The runs below search for the pressure that gives VW2Si6 (Immm) a lattice parameter a of 3.145 Å, allowing 0.004 Å either way. They were done with rev-vdW-DF2 in CP2K 2026.2. Calculations exist at 0, 4, 8, 12 and 16 GPa. Settings in between were not run.

At 0 GPa, the first calculation gives 3.208 Å. So far the value is too high. It is known that pressure usually shortens the lattice parameters. This points to 8 GPa as the next setting, and the run there gives 3.165 Å. Following a straight line through the two most recent runs, the target would be met at roughly 11.7 GPa. At 12 GPa, the nearest setting, the result is 3.146 Å. Since this falls within the tolerance, the search is complete.